Finding the pressure at which AlIn2SbAs2 (P3m1) reaches the wanted density

Goal: the pressure at which the density of AlIn2SbAs2 (P3m1) reaches 5.128 g/cm³, within 0.030 g/cm³. Calculations with SevenNet-0 in SevenNet answer this. At present, runs can be done only at 0, 2, 4 and 6 GPa.

The first result, at 0 GPa, is 4.937 g/cm³.

The value so far is too low. Since pressure raises the density, the next run used 2 GPa, which gave 5.133 g/cm³.

This is within tolerance of the target, so the search ends.

Exactly 5.128 g/cm³ would follow at about 1.95 GPa, interpolating between the runs.